At which strain along [110] under uniaxial stress does the uniaxial stress of AlAs (zinc blende) come to 0.22 GPa, within 0.10 GPa? We answer this with CHGNet 0.3.0 calculations in the chgnet package. Only the settings -3, -1.5, +1.5 and +3 % are available for runs.

We start at +3 % and obtain 0.57 GPa. It is known that more stretching needs more tensile stress. With the value too high, the next setting is -1.5 %, and it gives -0.16 GPa. The last two runs, joined by a straight line, point to about +0.8 %. The nearest setting available is +1.5 %, which gives 0.51 GPa. The target of 0.22 GPa lies between the results for -1.5 % and +1.5 %, which are neighbouring settings, but neither result is within tolerance. The closest is +1.5 %, with 0.51 GPa. A straight line between the two results reaches the target at about +0.2 %.

The table lists every run above in the order it was made.

```
strain (%)	uniaxial stress (GPa)
3	0.57
-1.5	-0.16
1.5	0.51
```